This entry seeks the biaxial strain in the (100) plane at which MgZnCl4 (C2/m) has a band gap of 4.35 eV. A deviation of 0.01 eV is accepted. The runs use PBE+D3(BJ) in VASP 6.6.1. The permitted settings are -1.6, -0.8, 0, +0.8 and +1.6 %. Runs at other settings are not possible.

At -1.6 % the result is 4.48 eV. The opening run used the extreme setting at one end. Its value lay above the target. The remaining candidates all lie on one side of it. Of these, 0 % comes next. It yields 4.39 eV.

A straight line through the last two runs reaches the target at about +0.71 %. The nearest available setting is +0.8 %. It gives 4.34 eV. This is close enough to the target. No further runs are needed.